The question here is which of 10 crystals of three elements has a maximum zone-centre phonon frequency without LO shift of 306.8 cm⁻¹, within 20.0 cm⁻¹, with the maximum zone-centre phonon frequency without LO shift calculated for one candidate at a time at the LDA level in CP2K. As a starting point, the bulk modulus of every candidate is available from earlier calculations, and these values are given in the following table.

```
candidate          bulk modulus (GPa)
Bi2SeO2 (I4/mmm)                   92
AlGa3P4 (P-4m2)                    90
ScAlO3 (R3c)                      195
Al3P2N (Imm2)                     111
GaInSe2 (P-3m1)                    30
ScInN2 (R-3m)                     210
GaInS2 (P6_3mc)                    37
Hg5Se2S3 (R3m)                     61
Ge2SeS (R-3m)                      72
Al2Cd2Se5 (P-3m1)                  42
```

Earlier results for crystals of three elements show that those with a higher bulk modulus mostly have a higher maximum zone-centre phonon frequency without LO shift, and this trend guided the choice of candidates.

Beginning with Al2Cd2Se5, one obtains a maximum zone-centre phonon frequency without LO shift of 460.5 cm⁻¹. Because the last value is too high, GaInSe2 is chosen next for its lower bulk modulus of 30 GPa, yielding 272.2 cm⁻¹. The linear estimate points to a bulk modulus of about 32 GPa, and among the crystals still available GaInS2, at 37 GPa, lies closest. It gives 332.6 cm⁻¹. In this case the search was unsuccessful. Its guiding rule and the data gathered indicate that the wanted crystal would have a bulk modulus between 30 GPa and 37 GPa. Because no untested candidate lies within that interval, the search stopped at this point, with GaInS2's value of 332.6 cm⁻¹ as the nearest result.